# Tuning the lattice parameter a of ZnCuSe2 (R3m) through the share of Se replaced by P

The aim of this part is to find the share of Se replaced by P at which the lattice parameter a of ZnCuSe2 (R3m) reaches 3.874 Å, to within 0.004 Å, using PBEsol calculations in VASP. Only the settings 0, 7.14, 12.5 and 25 % were available for the runs.

The search begins at 12.5 %, where the result is 3.867 Å. Since the value is too low and a single run cannot tell which direction to move in, a second run at 0 % was needed, and it gives 3.891 Å. A linear estimate from the last two runs puts the target near 8.9 %, so I chose the nearest available setting, 7.14 %, where the result is 3.876 Å. This meets the target of 3.874 Å within the tolerance, which brought the search to an end.